Using Quantum ESPRESSO with PBE, we determine the thickness of a film with (11-20) faces at which the work function of HfNbCN (R3m) comes to 3.46 eV, allowing a tolerance of 0.02 eV. Runs are limited to 4.8, 6.4, 8 and 9.6 Å, and no intermediate settings are available.

The initial calculation at 4.8 Å yields 3.71 eV. At the extreme setting used first, the value was too high. Settings on one side are therefore the only ones left, and 6.4 Å was tried next. It gave 3.62 eV. The last step went the right way but not far enough, so the next run is at 8 Å, further on. It gives 3.46 eV. This lies within the tolerance, and the search is complete after three runs in total.